This section determines the biaxial strain in the (001) plane for which ZrN (rock salt) attains a volume per atom of 12.431 Å³, to within 0.030 Å³, using PBE calculations in SIESTA. Runs can be carried out only at 0, +1, +2 and +3 %, so the answer has to be found among these settings.

As a starting point, a run at 0 % yields 12.218 Å³. Stretching a crystal usually gives it more volume, as is known from physics. With the current value too low, this fixes the side on which the next setting lies, and +1 % was therefore run. Its result was 12.414 Å³. This result lies close enough to the target, so no further runs are needed.